The question is which share of Ir replaced by Rh brings the density of states near the Fermi level of Ir (fcc) to 1.041 states/eV per atom, within 0.020 states/eV per atom. Calculations with PBEsol in Quantum ESPRESSO 7.5 answer it. The set of possible settings is limited to 0, 25, 50, 75 and 100 %.

Starting at 100 % yields 1.358 states/eV per atom.
The first setting lay at the edge of the range. The resulting value was too high. The search could only continue in one direction. It continued with 50 %. The value there is 1.147 states/eV per atom.
The linear estimate from the last two runs is about 25 %. The closest setting on offer is 25 %. The result is 1.053 states/eV per atom.
This is close enough to 1.041 states/eV per atom. The search is complete.